This report covers a search for the biaxial strain in the (111) plane that gives Co5CuS8 (F-43m) a volume per atom of 14.056 Å³ within 0.009 Å³, based on PBEsol calculations in VASP. Runs can only be made at the following settings: -0.5, 0, +0.5 and +1 %.

At -0.5 %, the first calculation yields 13.996 Å³. Status: the value is too low. It is known that stretching a crystal usually gives it more volume. Setting 0 % lies on the side this indicates, and its result is 14.055 Å³. That meets the target of 14.056 Å³ within the set tolerance, so no further runs are needed.